This search varies the biaxial strain in the (100) plane for InAlN2 (Cm). The target is a band gap of 1.20 eV, give or take 0.01 eV. The calculations use PBEsol in GPAW. Runs are possible only at -1.2, 0, +1.2 and +2.4 %.

The first run, at -1.2 %, gives 1.27 eV.

The first run sat at the edge of the available settings. Its value came out too high. All remaining candidates lie on one side, and +1.2 % is next. It yields 1.10 eV.

Drawing a straight line through the last two results gives about -0.2 %. The nearest setting we can use is 0 %. There the value is 1.20 eV.

The tolerance is met, so the search ends. It took three runs in total.